### Setting the mean nearest-neighbour distance of Ni7Au (Fm-3m) by varying the shear strain between [110] and [001]

At which shear strain between [110] and [001] does the mean nearest-neighbour distance of Ni7Au (Fm-3m) reach 2.4766 Å, within 0.0020 Å? Calculations with PBEsol in the unnamed code answer this. Runs can only be done at 0, +1.5, +3 and +4.5 %. Nothing in between is available.

The first run, at 0 %, gives 2.5177 Å. With the first run at an extreme setting giving too high a value, there was only one way to go, and +3 % was run next, giving 2.4910 Å. A straight line through the last two runs reaches the target at about +4.6 %. The nearest available setting is +4.5 %, which gives 2.4778 Å. That is close enough to the target of 2.4766 Å, so the search stops here after three runs.